The task is to find, among 8 crystals of space group P3m1 that contain oxygen, a crystal with a minimum direct gap of 4.318 eV, to within 0.100 eV, calculating one candidate at a time with LDA (VWN) in FLEUR. All crystal structures had been relaxed with PBEsol before these calculations were run. Here is the mean atomic mass for each candidate, known before we start:

```
candidate,mean atomic mass (u)
MgZnCdO3,42
Zn3CdO4,47
LaLuO3,72
Mg3ZnO4,25
LaYO3,55
LuYO3,62
LaScO3,46
LaAlO3,43
```

So, going by earlier results for crystals of space group P3m1 that contain oxygen, a higher mean atomic mass mostly means a larger minimum direct gap, and that is how the candidate is chosen.

1. The first calculation is for Zn3CdO4, and the result is 0.151 eV.
2. The value is too low. The next choice is therefore LaLuO3, which has a higher mean atomic mass of 72 u, and its result is 4.276 eV.

So this is the crystal we were looking for.